# Density of YScGa2O6 (P2_1/c) as a function of biaxial strain in the (001) plane

This section records a search for the biaxial strain in the (001) plane at which the density of YScGa2O6 (P2_1/c) equals 5.276 g/cm³ to within 0.005 g/cm³. All runs used PBEsol in Quantum ESPRESSO 7.5. The answer has to come from runs at -3, -2, -1 and 0 %, as I cannot run at any other setting.

I started at -3 %, which gives 5.379 g/cm³.

The current value is too high. From physics, stretching a crystal usually lowers its density. The next setting is therefore -1 %, and there the value is 5.310 g/cm³.

Drawing a straight line through the last two points puts the target at about 0.0 %. At 0 %, the closest available setting, the result is 5.273 g/cm³.

I accepted this value, since it lies within the tolerance, and made no further runs.